At which biaxial strain in the (100) plane does the density of B3PN2 (I-4m2) reach 3.44 g/cm³, within 0.01 g/cm³? Calculations with PBEsol in ABINIT 10.8.3 answer this. Calculations can only be carried out at the following settings: -2, -1, 0, +1 and +2 %.

The first run, at 0 %, gives 3.33 g/cm³.

The value so far is too low. Since stretching a crystal usually lowers its density, the next setting to try is -1 %, which gives 3.38 g/cm³.

A straight line through the last two runs reaches the target at about -2.2 %. The nearest available setting is -2 %, which gives 3.44 g/cm³.

Since this value lies within the tolerance, no further run is needed.